The aim is to find the biaxial strain in the (010) plane that brings the density of HfTiO4 (Pc) to 7.74 g/cm³ within 0.01 g/cm³, using PBEsol calculations performed in VASP. The available runs are restricted to the settings -1.5, -1, -0.5 and 0 %.

Starting at −1 %, the calculation returns 7.71 g/cm³. The last value was too low. Because stretching a crystal usually lowers its density, the search continued at −1.5 %, where the value is 7.74 g/cm³. With this result the target of 7.74 g/cm³ is met within the tolerance, and the search ends.